Which of the 10 crystals of two elements reaches a mean nearest-neighbour distance of 2.694 Å, within 0.030 Å? The candidates are calculated in turn with PBE+U, using Quantum ESPRESSO 7.5. The mean atomic mass is already known for each candidate and is listed below.

| candidate | mean atomic mass (u) |
|---|---|
| ZnO (zinc blende) | 40.7 |
| TiO2 (P6_222) | 26.6 |
| TiO2 (I4_1/amd) | 26.6 |
| ZnO (rock salt) | 40.7 |
| ZnSe (zinc blende) | 72.2 |
| TiO2 (P3_221) | 26.6 |
| HgSe (zinc blende) | 139.8 |
| ZnSe (wurtzite) | 72.2 |
| TiO2 (rutile) | 26.6 |
| CdSe (zinc blende) | 95.7 |

Among crystals of two elements, a higher mean atomic mass has mostly been found together with a larger mean nearest-neighbour distance in earlier results. The search makes use of this.

The search opens with TiO2 (I4_1/amd). Its mean nearest-neighbour distance is 1.953 Å. The value is below the target, which points to a higher mean atomic mass. Accordingly, HgSe (mean atomic mass 139.8 u) is calculated and gives 2.714 Å. This agrees with the target of 2.694 Å within the tolerance, which identifies the crystal sought after two runs.